We search 10 films that contain selenium for an ionisation energy of 5.452 eV within 0.040 eV, running HSEsol in VASP 6.6.1 for one candidate after another. The geometries used here were relaxed with PBEsol in a separate step. The table lists the band gap of each candidate, taken from earlier calculations.

```
candidate	crystal structure	film	band gap (eV)
Zn2TeSe(11-20)	P3m1	6.2 Å	2.9
CdHgTeSe(11-20)	P3m1	8.9 Å	1.7
TlCuSe2(110)	I-42d	4.1 Å	0.9
Hg2SeS(11-20)	P3m1	8.5 Å	1.6
PbSe(110)	rock salt	8.6 Å	1.6
Pb4TeSe3(100)	C2/m	21.4 Å	0.9
SnPbTeSe(11-20)	R3m	8.8 Å	1.1
CdPbTeSe(11-20)	R3m	4.3 Å	2.2
TaAlSeO3(001)	–	10 Å, Se at the surface	1.9
InCuSe2(110)	I-42d	6.1 Å	1.4
```

In earlier results for films that contain selenium, the ionisation energy is mostly higher where the band gap is larger. The search relies on this within these crystals.

First, Zn2TeSe(11-20) is calculated, giving an ionisation energy of 6.223 eV.

The result is above the target. We move to a smaller band gap and try TaAlSeO3(001) (1.9 eV), which gives 6.592 eV.

For TaAlSeO3(001), the result moved the wrong way. The band gap is evidently not the only factor. Since the value is too high, we choose TlCuSe2(110), whose band gap is smaller at 0.9 eV. The result is 5.434 eV.

This is the crystal the search was looking for.